The band gap of SiGe (I-4m2) as a function of strain along [110] under uniaxial stress

The aim is the strain along [110] under uniaxial stress that brings the band gap of SiGe (I-4m2) to 0.946 eV within 0.010 eV. The calculations use HSE06@PBE in GPAW. The crystal structures had been relaxed with PBEsol before these calculations. Calculations are available only at 0, +1, +2 and +3 %.

A first run at 0 % returns 1.035 eV. The first run sat at the edge of the available settings and exceeded the target. The search therefore moved inward to +2 %, where the result was 0.904 eV.

From the last two runs, a linear estimate puts the target at about +1.4 %. The closest available setting is +1 %, which gives 0.970 eV. The target of 0.946 eV lies between the results for +1 % and +2 %, which are neighbouring settings, but neither is within the tolerance. The closer one is +1 %, with 0.970 eV. Linear interpolation between the two reaches the target at about +1.4 %.